This page records a search for the strain along [100] under uniaxial stress at which the minimum direct gap of ScNbO4 (Cmmm) comes to 2.47 eV, with a tolerance of 0.01 eV. All runs use r2SCAN in VASP. The set of possible runs is fixed: -1.6, -0.8, 0, +0.8 and +1.6 %.

At -0.8 %, the first value obtained is 2.50 eV. The value is too high, but one run alone does not tell us which way to move. A second run at 0 % gives 2.47 eV. That is within the tolerance, and the search is complete.